Goal: find the strain along [0001] under uniaxial stress that brings the minimum direct gap of GaAlN2 (R-3m) to 2.747 eV within 0.005 eV, using PBEsol calculations in SIESTA 5.4.2. Only the following settings can be run: -0.8, 0, +0.8 and +1.6 %.

Starting point: 0 %, with a result of 2.757 eV. This is above the target, but one run alone does not show the trend. The second run, at -0.8 %, gives 2.764 eV. A straight line through the last two runs reaches the target at about +1.14 %. The nearest available setting is +0.8 %, which gives 2.745 eV. That meets the target within tolerance. I ended the search after three runs.